The question is which strain along [100] under uniaxial stress brings the transverse strain of AlIn2As3 (Pm) to 0.773 %, within 0.080 %. Calculations with MACE-MPA-0 in MACE answer it. The set of possible settings is limited to -2.4, -1.2, +1.2 and +2.4 %.

First setting: +2.4 %. Result: -0.735 %. The value so far is too low. It is known that a crystal that is stretched in one direction usually shrinks across it. This points to -1.2 %. The run there gave 0.380 %.

A straight line through the last two results points to roughly -2.5 %. The next run uses -2.4 %, the nearest setting. It yields 0.769 %. The value falls inside the tolerance. The search took three runs in all.